## Density as a selection criterion for crystals that contain iridium

This section describes a search among 9 crystals that contain iridium for one whose density equals 6.00 g/cm³, within 0.50 g/cm³. Each candidate is calculated individually with BEEF-vdW in VASP 6.6.1. For all candidates, the mean atomic mass is available in advance. The values are as follows.

```
candidate           mean atomic mass (u)
AlGaIr2 (P4/mmm)                   120.3
Al4CuIr (P4/mmm)                    60.6
Al4CoIr2 (R-3m)                     78.8
TiIr3 (Cu3Au type)                 156.1
V3Ir4W (Imm2)                      138.2
PtIrSi2 (Pmc2_1)                   110.9
Al4CuIr (Pmmn)                      60.6
IrW (Cmmm)                         188.0
VIr2W (Imma)                       154.8
```

For crystals that contain iridium, previous results indicate that the density is mostly higher where the mean atomic mass is higher. The next candidate is chosen on this basis. The first calculation is carried out for PtIrSi2 and yields a density of 12.29 g/cm³. Since the result exceeds the target, the next candidate should have a lower mean atomic mass. Al4CuIr (P4/mmm), at 60.6 u, is selected and yields 5.98 g/cm³. With this result the search is complete after two runs. The crystal matches 6.00 g/cm³ within the tolerance.